**Determination of the pressure at which VMo3SeS7 (Cm) attains a specified lattice parameter a**

For VMo3SeS7 (Cm), the pressure is to be found at which the lattice parameter a equals 24.098 Å within 0.060 Å. Runs are made with PBE+D3(BJ) in the unnamed plane-wave code. No settings other than 0, 2, 4 and 6 GPa are available for runs.

The first run, at 0 GPa, gives 24.596 Å. A value that is too high has been obtained up to this point. Given that pressure usually shortens the lattice parameters, the next run is made at 4 GPa. The result is 23.690 Å.

On a straight line through the last two results the target lies near 2.2 GPa. This is approximated by 2 GPa, which gives 24.065 Å. With this result inside the tolerance, the search is complete after three runs.